We look for a crystal with a degree of spin polarisation near the Fermi level of 71.92 %, within 2.00 %, among 9 crystals of space group I4mm, calculating one candidate after another with LDA in VASP. For each candidate, the volume per atom has already been calculated. Those values are as follows.

| candidate | volume per atom (Å³) |
|---|---|
| Fe2Co2Pd | 11.358 |
| BaMgVO4 | 13.399 |
| Fe2Co2Ni | 9.807 |
| TaNbCrC3 | 10.157 |
| SrCaVO4 | 11.935 |
| BaCaVO4 | 12.965 |
| BaVCdO4 | 12.837 |
| CoCuAg | 12.438 |
| CaVPbO4 | 12.189 |

Among crystals of space group I4mm, a larger volume per atom has usually gone hand in hand with a higher degree of spin polarisation near the Fermi level. That pattern steers the search.

1. We start with Fe2Co2Ni, which gives 9.55 %.
2. Too low, so we turn to a larger volume per atom, choosing BaVCdO4 (12.837 Å³), which gives 66.60 %.
3. Joining the last two results with a straight line gives a volume per atom of about 13.120 Å³ for the target, and among the remaining crystals BaCaVO4 (12.965 Å³) lies nearest. Its result is 71.45 %.

This crystal is the one the search set out to find.